The pressure required for a chosen lattice parameter a in SiC (wurtzite)

Our task is to locate the pressure that brings the lattice parameter a of SiC (wurtzite) to 3.0235 Å, within 0.0040 Å, by means of PBEsol calculations in GPAW. The admissible settings for a run are 0, 5, 10, 15 and 20 GPa. No other values can be treated.

A first calculation at 0 GPa gives a value of 3.0813 Å. We know from physics that pressure usually shortens the lattice parameters. With the present value too high, the appropriate next setting is 10 GPa, and the calculation there gives 3.0395 Å. From a linear estimate based on the last two runs, the target should be reached at about 13.8 GPa. The run at 15 GPa, the nearest possible setting, gives 3.0210 Å. The result therefore meets the target within the tolerance. In total, three runs were needed.